## Finding a match for a specified longitudinal speed of sound among crystals of two elements

We searched among 11 crystals of two elements for one with a longitudinal speed of sound of 5.37 km/s, within 0.08 km/s, calculating the longitudinal speed of sound with PET-OMat-S in UPET for one candidate at a time. Earlier calculations provide the mean nearest-neighbour distance for each candidate, and these values are collected in the following table.

```
candidate	mean nearest-neighbour distance (Å)
ThPt5 (P6/mmm)	2.776
V8N5 (Cmmm)	2.011
HfCo3 (R-3m)	2.514
InN (zinc blende)	2.187
SiSn (P2_1)	2.571
TaAs (NiAs type)	2.636
NaPt2 (cubic Laves)	2.834
LaSc7 (P-6m2)	3.279
Ga4Ni3 (C2/m)	2.432
AuSi (NiAs type)	2.649
Pd3Sn7 (Im-3m)	2.863
```

Earlier results for crystals of two elements link a larger mean nearest-neighbour distance to a lower longitudinal speed of sound in most cases, and this tendency served as a guide in choosing among them.

We began with LaSc7, for which the calculation yields 4.61 km/s.

The value falls short of the target, and we therefore selected NaPt2, whose mean nearest-neighbour distance of 2.834 Å is smaller. Its calculation gives 3.92 km/s.

The value for NaPt2 departs further from the target, against the expected trend, so the mean nearest-neighbour distance evidently does not determine the outcome on its own. We nevertheless continued the search. As the value lies below the target, the search continued with HfCo3, which has a smaller mean nearest-neighbour distance of 2.514 Å and gives 4.43 km/s.

This is below the target, so we turned to a crystal with a smaller mean nearest-neighbour distance, namely Ga4Ni3 (2.432 Å), which gives 4.37 km/s.

Unexpectedly in light of the rule of thumb, Ga4Ni3 brings the value further from the target, implying that more than the mean nearest-neighbour distance is involved. We then continued the search. As the value lies below the target, the search continued with InN, which has a smaller mean nearest-neighbour distance of 2.187 Å and gives 5.40 km/s.

This crystal is therefore the one sought, and the search ended after five runs.